# Minimum direct gap of AlGa5Sb6 (P3m1) as a function of pressure

Target: a minimum direct gap of 0.47 eV for AlGa5Sb6 (P3m1), within 0.02 eV. Setting: pressure. Method: r2SCAN in VASP 6.6.1. Runs can be done only at 0, 1.5, 3, 4.5 and 6 GPa, and at no other settings.

We start at 1.5 GPa, which gives 0.65 eV.

That is above the target, and a single run does not show which way to move, so a second run is made at 0 GPa. It gives 0.48 eV. That falls within tolerance, which finishes the search in two runs.